# Finding the biaxial strain in the (111) plane that gives BaSrRu2O6 (Fm-3m) a target maximum atomic spin moment

Calculations with PBEsol in VASP are used to find out at which biaxial strain in the (111) plane the maximum atomic spin moment of BaSrRu2O6 (Fm-3m) equals 0.88 μB, to within 0.01 μB. Calculations are possible at -1.5, -1, -0.5 and 0 %. Settings in between these values are not covered.

The search starts at 0 %, where the result is 1.00 μB. The first run used the setting at one end of the available range, and its result was too high. Only settings on one side of it remain, so the next run uses -1 %, which gives 0.93 μB. A straight line through the last two runs reaches the target at about -1.71 %. The nearest available setting is -1.5 %, which gives 0.89 μB. This result is within the tolerance, so the search ends here.

For reference, the following table gives each run in sequence, as it was performed.

| strain (%) | max. spin moment of an atom (μB) |
|---|---|
| 0 | 1.00 |
| -1 | 0.93 |
| -1.5 | 0.89 |